This memo tracks a search over 8 sheets that contain bismuth. Target interlayer binding energy: 0.309 J/m², within 0.005 J/m². Runs use r2SCAN+D3(BJ) in VASP, one crystal at a time.

Earlier calculations give the layer spacing of each candidate:

```
candidate                     form  layer spacing (Å)
BiSbTeSe2     parallel, Se over Se             10.888
Bi2TeSe2      parallel, Se over Se             10.972
Bi2Te2S        parallel, Te over S             10.186
BiSbTe2S       parallel, Te over S             11.007
BiSbSe3    turned 180°, Se over Sb              9.808
Bi2Te2Se   turned 180°, Te over Se             11.252
BiSbTe2Se  turned 180°, Te over Se             10.322
Bi2S3          parallel, S over Bi              9.502
```

The choice follows a trend seen in earlier results. For sheets that contain bismuth, those with a larger layer spacing mostly have a lower interlayer binding energy.

The first run is on BiSbTe2S. It gives 0.183 J/m².

Below target. Next candidate: BiSbSe3, whose layer spacing is smaller at 9.808 Å. Result: 0.310 J/m².

This crystal fits the target 0.309 J/m². The search ends here, after two runs.